At what biaxial strain in the (001) plane does the volume per atom of CdTe (rock salt) reach 27.654 Å³, within 0.070 Å³? Calculations with r2SCAN in VASP answer the question. Runs were possible at a fixed set of values, namely -4.5, -3, -1.5 and 0 %.

A first run at 0 % returns 28.159 Å³. So far the value is too high. Physics tells us that stretching a crystal usually gives it more volume. That points the search toward -3 %. The run there gives 27.221 Å³. Following a straight line through the last two points leads to about -1.6 %. The nearest setting on offer is -1.5 %, and it yields 27.664 Å³. That is within the tolerance, so the search ends here.